The aim is to find the biaxial strain in the (001) plane at which TiSi2O6 (C2) has a volume per atom of 15.17 Å³, to within 0.04 Å³. The runs use PBE in VASP 6.6.1. Only a fixed set of settings can be run here: -1.5, -0.75, 0, +0.75 and +1.5 %.

At +1.5 %, the result is 15.74 Å³.

So far the result is too high. We know that stretching a crystal usually gives it more volume. That points to 0 %, which gives 15.37 Å³.

The linear estimate from the last two runs is about −0.81 %. The closest available setting is −0.75 %, and it gives 15.17 Å³.

That matches 15.17 Å³ within the tolerance, so no more runs are needed.